Using PBEsol in the unnamed code, we look for the strain along [001] under uniaxial stress at which RbIn2Au4 (I4/mcm) reaches a mean nearest-neighbour distance of 2.8579 Å, allowing 0.0020 Å either way. The available settings are -0.8, 0, +0.8 and +1.6 %, and no others can be run.

Starting at 0 %, we get 2.8442 Å.
So far the result is too low. The physics helps here: stretching a crystal usually moves its atoms apart. Following that, we go to +0.8 %, which gives 2.8587 Å.
This is close enough to the target of 2.8579 Å, which ends the search after two runs.
If we interpolate between the runs, the value would be exactly 2.8579 Å at about +0.756 %.